This entry determines the strain along [100] under uniaxial stress at which the density of Si2GeSnO8 (Cmm2) reaches 5.568 g/cm³, within 0.006 g/cm³, using PBE calculations in VASP 6.6.1. The data cover the settings -3, -2, -1 and 0 % and no others.

At 0 %, the starting point, the result is 5.450 g/cm³. It is known that stretching a crystal usually lowers its density. With the current value too low, the next run uses -2 % and yields 5.532 g/cm³. On a straight line through the previous two results the target falls at about -2.9 %. Running at -3 %, the nearest setting, gives 5.572 g/cm³. The search is complete after three runs, since the result lies within the tolerance.